**Searching crystals of space group Cm for a given band gap**

I searched 14 crystals of space group Cm for a band gap of 0.92 eV, with a tolerance of 0.10 eV, calculating one candidate at a time with AM05 in SIESTA 5.4.2. For the structures I used PBE relaxations done in advance, with a different method from the one used here. Here are the candidates with their known mean atomic mass:

```
candidate     mean atomic mass (u)
ZnCdSnPb2Se5                   111
ZnCdSn2PbSe5                   102
Cd4TeSe2S                       96
ZnCdSn3Se5                      93
AlWN2                           60
GaAl3N4                         26
Al2GaIn2P5                      51
Si13Ge3                         36
WMoN2                           77
Al2W3MoN6                       65
Sc3AlGa2N6                      32
Li6La2SeC2S                     38
AlNiCu                          50
Y2ZrHfO7                        51
```

For crystals of space group Cm, earlier results show that those with a higher mean atomic mass mostly have a smaller band gap, so I used that to guide the choice.

The first run, on Al2W3MoN6, gives 0.00 eV. The value is too low, so AlNiCu is tried next for its lower mean atomic mass of 50 u. It gives 0.00 eV. That is too low. The next candidate has a lower mean atomic mass. It is Sc3AlGa2N6, at 32 u, and it gives 2.45 eV. Fitting a straight line to the last two results, the target should be at a mean atomic mass of roughly 43 u. The closest remaining candidate is Li6La2SeC2S (38 u), which gives 1.67 eV. Going through my results again, the search rule says the crystal I want should have a mean atomic mass somewhere from 38 u to 50 u. I checked the candidates I haven't run yet, and none of them lands there. The closest value I have is 1.67 eV, for Li6La2SeC2S, so I'll leave the search at that.